I used r2SCAN in VASP to find which of 11 crystals of space group P4/nmm reaches a transverse speed of sound of 3.4 km/s. The tolerance was 0.1 km/s, and each run covered one candidate.

Each candidate's volume per atom is known from earlier calculations, as follows:

| candidate | volume per atom (Å³) |
|---|---|
| NbSiAs | 16.174 |
| KMgSb | 31.951 |
| ZrSeO | 15.018 |
| CsMgBi | 38.626 |
| SrMgSi | 25.802 |
| NbSiBi | 19.567 |
| RbMgBi | 35.926 |
| MoO3 | 14.168 |
| ZrSiS | 17.097 |
| Mg2Ge | 20.215 |
| KMgBi | 33.572 |

For crystals of space group P4/nmm, earlier results link the two properties in opposite directions. Those with a larger volume per atom mostly have a lower transverse speed of sound. I picked candidates on that basis.

1. The search began with KMgBi. That gives 1.8 km/s.
2. Too low, so I picked NbSiBi, whose volume per atom is smaller at 19.567 Å³. Its result is 3.0 km/s.
3. The linear estimate from the last two results points to a volume per atom near 14.899 Å³. The closest remaining candidate is ZrSeO, with 15.018 Å³. Its result is 3.4 km/s.

So this is the crystal that meets 3.4 km/s.